## Finding the pressure at which HfNb4N5 (I4/mmm) reaches a target lattice parameter c

The goal is to find the pressure that brings the lattice parameter c of HfNb4N5 (I4/mmm) to 22.4392 Å, with a tolerance of 0.0200 Å. Each run is a PBE calculation in Quantum ESPRESSO 7.5. In this exercise, calculations are limited to 0, 3, 6 and 12 GPa.

Starting at 0 GPa, we obtain 22.6223 Å. So far the value is too high. Since pressure usually shortens the lattice parameters, the next run uses 3 GPa, which gives 22.5276 Å.

The linear estimate from the last two runs is about 5.8 GPa. Of the available settings, 6 GPa is nearest. It gives 22.4388 Å. With 22.4388 Å at 6 GPa, the target of 22.4392 Å is met after three runs.